## Matching a target density within crystals of three elements

Among 12 crystals of three elements, one with a density of 6.66 g/cm³ is sought. The tolerance is 0.30 g/cm³. Calculations use PBE in VASP and cover one candidate per run. The mean atomic mass is available for all candidates. The table shows it.

| candidate | structure | mean atomic mass (u) |
|---|---|---|
| CaZn2Si2 | Imm2 | 45 |
| VNiF | R3m | 43 |
| ZnAl2Ni | P2_1/m | 45 |
| Zn3CdTe4 | P3m1 | 102 |
| MgCd5S6 | Cm | 65 |
| ZrTaC2 | P-4m2 | 74 |
| Al2CoPt2 | Imm2 | 101 |
| HfTa3Si4 | Pmm2 | 104 |
| AlIn2N3 | P-3m1 | 50 |
| ZnAl4Cu | I422 | 39 |
| ScAgO2 | P6_3/mmc | 46 |
| InAsN2 | P-4m2 | 54 |

Earlier results cover crystals of three elements. Within this group, the density is mostly higher when the mean atomic mass is higher. This trend guides the next choice.

1. The first candidate is MgCd5S6. Its density comes out as 4.22 g/cm³.
2. The last result is too low. A crystal with a higher mean atomic mass is next. This is Al2CoPt2, with a mean atomic mass of 101 u. It gives 11.87 g/cm³.
3. The target should lie near a mean atomic mass of 76 u, by a straight line through the last two results. ZrTaC2 has 74 u, the nearest value left. The calculation gives 8.07 g/cm³.

Outcome: no crystal found. Range expected for the mean atomic mass: 65 u to 74 u. This range follows from the results so far and the search rule. No untried candidate lies within it. Closest result: 8.07 g/cm³, obtained for ZrTaC2. Runs made in total: three runs.